Using PBE+D3(BJ) in VASP, I search for the biaxial strain in the (0001) plane that gives MoTeSe (P-6m2) a minimum direct gap of 0.64 eV, with a tolerance of 0.02 eV. Runs are possible at -1, 0, +1 and +2 %, and at no settings outside this list.

The first run, at 0 %, gives 0.68 eV. Since the result is too high and one point does not show the direction, I add a run at +2 %. It yields 0.48 eV.

The results at 0 % and +2 % bracket the target. A run at +1 %, in between, gives 0.58 eV. Neither 0 % nor +1 % is close enough, although the target of 0.64 eV lies between their results and no setting sits between them. The better of the two is 0 % at 0.68 eV. Drawing a straight line between the two results, I estimate about +0.4 %.

I collect all of the runs in the following table, in the order in which they were made.

```
strain (%)  minimum direct gap (eV)
0                              0.68
2                              0.48
1                              0.58
```